The minimum direct gap of Na2HCl (R-3m) depends on the biaxial strain in the (0001) plane. Target: 4.035 eV, tolerance 0.009 eV. Each run is a PBEsol calculation in Quantum ESPRESSO 7.5. Runs are possible at -2.4, -1.6, -0.8 and 0 % only.

Run 1 at 0 % gives 3.977 eV. The first run used a setting at the end of the range. Its result was too low. Only settings on one side remain. The next run uses -1.6 %. It gives 4.063 eV. A linear estimate puts the target near -1.08 %. The run at -0.8 %, the nearest available, gives 4.019 eV. The search ends without a match. -1.6 % and -0.8 % are neighbours, and their results bracket 4.035 eV. Both miss the tolerance. The closest is -0.8 % at 4.019 eV. Linear interpolation puts the target near -1.09 %.

Run log, in chronological order:

| strain (%) | minimum direct gap (eV) |
|---|---|
| 0 | 3.977 |
| -1.6 | 4.063 |
| -0.8 | 4.019 |